Finding the biaxial strain in the (001) plane that gives Pt (fcc) its target density

For Pt (fcc), we are looking for the biaxial strain in the (001) plane that gives a density of 21.58 g/cm³ within 0.02 g/cm³. Each run is a PBEsol calculation in GPAW. For now, the set of settings we can run is limited to -0.8, 0, +0.8 and +1.6 %.

At +0.8 %, the starting point, the result is 21.44 g/cm³. So far the result is too low. Since stretching a crystal usually lowers its density, we moved to 0 % next, and that gave 21.54 g/cm³. That step went the right way but not far enough, so we moved on to -0.8 %. It gives 21.65 g/cm³. The search ends without a match. The target of 21.58 g/cm³ falls between the results for -0.8 % and 0 %, two neighbouring settings, yet both miss the tolerance. 0 % comes closest at 21.54 g/cm³, and interpolating linearly puts the target at roughly -0.29 %.